Using PBE+D3(BJ) in GPAW, we calculate the band gap of 12 crystals that contain cadmium one at a time until we find one at 0.94 eV, within 0.06 eV. The crystal structures were relaxed beforehand with PBE, a different method from the one used for these values.

To guide the choice, the table gives the mean atomic mass of every candidate, which we already have.

| candidate | structure | mean atomic mass (u) |
|---|---|---|
| MgZnCdSe3 | P3m1 | 73.17 |
| MgCd2Te3 | P3m1 | 105.32 |
| MgCdTeS | Cm | 74.09 |
| CdSi2SnO7 | C2 | 36.30 |
| CdCu2SnTe4 | I-42m | 108.58 |
| In2CdSe4 | Ama2 | 93.99 |
| CdCu2SnSe4 | I-42m | 84.26 |
| CdSb2 | Pna2_1 | 118.64 |
| MgCdTeS | R3m | 74.09 |
| RbCd2AsTe | I-4m2 | 102.56 |
| Mg2Cd2TeSe3 | P3m1 | 79.74 |
| ZnCdSn2O6 | Cm | 51.12 |

Within crystals that contain cadmium, earlier results link a higher mean atomic mass to a smaller band gap in most cases. This relation shapes the choice of candidates. We started with CdCu2SnTe4, which gives 0.00 eV. Too low. We therefore moved to a lower mean atomic mass and took Mg2Cd2TeSe3, with 79.74 u. It yields 0.93 eV. With this value inside the tolerance, the search is complete and this crystal is the answer.